Using TASK in VASP, we look for a crystal with a minimum direct gap of 4.8 eV, within 0.1 eV, among 9 crystals of space group Pnma. The candidates are calculated one by one. All calculations start from structures relaxed beforehand with r2SCAN. Each candidate comes with a known mean atomic mass, shown in this table.

```
candidate  mean atomic mass (u)
CuSbS2                     62.4
LuTa3O9                    66.3
GaPbBO4                    50.2
YTa3O9                     59.7
BaGaBO4                    40.3
GaSnBO4                    37.6
LaTa3O9                    63.5
SnS                        75.4
SrGaBO4                    33.2
```

To choose the next candidate, we use a trend seen in earlier results for crystals of space group Pnma: those with a higher mean atomic mass mostly have a smaller minimum direct gap. First we calculate LuTa3O9 and obtain 3.7 eV. We need a higher result, which points to a lower mean atomic mass. YTa3O9, with 59.7 u, gives 3.8 eV. The value is too low, so we choose GaPbBO4, which has a lower mean atomic mass of 50.2 u. The calculation gives 4.8 eV. That is close enough to the target of 4.8 eV, so the search ends with this crystal after three runs.